### Finding a crystal with a chosen volume per atom among crystals that contain gallium

We have 11 crystals that contain gallium and want one with a volume per atom of 10.773 Å³, give or take 0.700 Å³. The volume per atom is calculated with PET-OMAD-S, using UPET, for one crystal at a time. The mean atomic mass of all candidates is known beforehand and is given in the table.

| candidate | structure | mean atomic mass (u) |
|---|---|---|
| Sr6GaP5 | P6_3/mcm | 63 |
| Al2GaP3 | Imm2 | 36 |
| Al3Ga2Sb5 | R3m | 83 |
| Ga4PN3 | P-43m | 44 |
| GaB2SbAs2 | I-4m2 | 60 |
| Ga5BAs6 | Pmm2 | 67 |
| AlGa2N3 | P6_3mc | 35 |
| Al2GaAs2N | Imm2 | 48 |
| Ga2InBiP2 | P3m1 | 88 |
| AlGaS3 | Cm | 39 |
| TiGaN2 | P4/mmm | 36 |

Among crystals that contain gallium, a higher mean atomic mass has mostly gone with a larger volume per atom in earlier results. This tells us where to look first. Our first calculation is for Ga2InBiP2, with a result of 25.363 Å³. That is too high, so we turn to a crystal with a lower mean atomic mass: Al2GaAs2N, with 48 u. It gives 18.099 Å³. Too high. We therefore choose Al2GaP3, with a lower mean atomic mass of 36 u, and obtain 20.353 Å³. With Al2GaP3, the result moved away from the target although the mean atomic mass pointed the other way. We take this into account and go on. Since we are above the target, we move to a lower mean atomic mass. The candidate is AlGa2N3 (35 u), and it gives 11.079 Å³. This result agrees with 10.773 Å³ within the tolerance, and the search ends with this crystal after four runs.